**Reaching a set minimum direct gap in SnPbO2 (single layer) by adjusting the biaxial strain in its plane**

For SnPbO2 (single layer), the biaxial strain in its plane is varied until the minimum direct gap reaches 2.23 eV within 0.02 eV. Each run is a PBE calculation in VASP. No values are stored for settings other than 0, +1, +2 and +4 %.

A first calculation at 0 % yields 2.44 eV.

Starting from an end of the range produced a value that was too high, so all remaining candidates lie on one side. Next in line is +1 %, with a result of 2.33 eV.

A linear estimate from the previous two runs gives about +1.9 %. Next comes +2 %, the nearest available setting, with 2.22 eV.

That result is close enough to 2.23 eV, and the search stops after three runs.